At which strain along [1-100] under uniaxial stress does the mean nearest-neighbour distance of Mg2Cu (P6_222) come to 2.6771 Å, within 0.0007 Å? We answer this with r2SCAN calculations in VASP. The settings we can compute are limited to -2, -1, 0, +1 and +2 %.

The first run, at 0 %, gives 2.6754 Å.

So far the result is too low. We know that stretching a crystal usually moves its atoms apart, and that points the search toward +2 %. The run with +2 % gave 2.6790 Å.

Drawing a straight line through the last two results puts the target at about +0.9 %. We run at +1 %, the closest setting available, and get 2.6771 Å.

With that, the result is within the tolerance and the search is done.

The table below lists every run from this section in the order it was carried out.

\begin{tabular}{lr}
\hline
strain (\%) & mean nearest-neighbour distance (Å) \\
\hline
0 & 2.6754 \\
2 & 2.6790 \\
1 & 2.6771 \\
\hline
\end{tabular}